## Target volume per atom for WSiGe (Cmcm): search over biaxial strain in the (010) plane

We search for the biaxial strain in the (010) plane that brings the volume per atom of WSiGe (Cmcm) to 13.946 Å³, allowing 0.030 Å³, using PET-OMAD-S in UPET. Only the settings -1, 0, +1 and +2 % can be computed, and the search is restricted to them.

A first run at 0 % yields 14.145 Å³.

The current result is too high, and stretching a crystal usually gives it more volume. The search accordingly continues with -1 % and obtains 13.926 Å³. That meets the target of 13.946 Å³ within the tolerance. The search ends after two runs.